Suppose we want the volume per atom of Al6Sb5As (Pm) to be 28.384 Å³, within 0.040 Å³. At which strain along [100] under uniaxial stress does this happen? We find out through calculations with PET-MAD-S 1.6, run in UPET. Only -3, -1.5, 0, +1.5 and +3 % are available as settings for the runs, and any answer must be chosen from among them.

To get started, we calculate at -1.5 % and obtain 28.183 Å³. Since the result so far is too low and since stretching a crystal usually gives it more volume, the sensible next step is 0 %. Running it gives 28.377 Å³. That result is close enough to the target, 28.384 Å³, and the search ends after two runs.